# Finding a target band gap in crystals of space group I-4m2

The task is to find, among 11 crystals of space group I-4m2, a crystal with a band gap of 1.142 eV, give or take 0.100 eV. We compute the candidates one by one with revPBE in SIESTA 5.4.2. Earlier calculations give the volume per atom of each candidate. They are listed below.

\begin{tabular}{lr}
\hline
candidate & volume per atom (Å³) \\
\hline
ScGeSbTe4 & 32.36 \\
Al5As2N3 & 15.03 \\
Al5Sb3As2 & 28.15 \\
LaTi2TaO8 & 13.59 \\
Hf2SiPbO8 & 12.90 \\
LaTaSi2O8 & 12.23 \\
Zr2SiPbO8 & 13.10 \\
YTaO4 & 15.22 \\
LaTaGe2O8 & 13.31 \\
HfTiO4 & 13.18 \\
Al5As2P3 & 22.44 \\
\hline
\end{tabular}

Among crystals of space group I-4m2, volume per atom and band gap mostly move in opposite directions: a larger volume per atom tends to mean a smaller band gap. This guides our choice. We calculate LaTaGe2O8 first and get 2.743 eV. Above target. Al5As2P3 has a larger volume per atom, 22.44 Å³, and gives 1.560 eV. Too high. Next is Al5Sb3As2, whose volume per atom is larger, at 28.15 Å³. The result is 1.112 eV. This is the crystal we wanted. We stop here.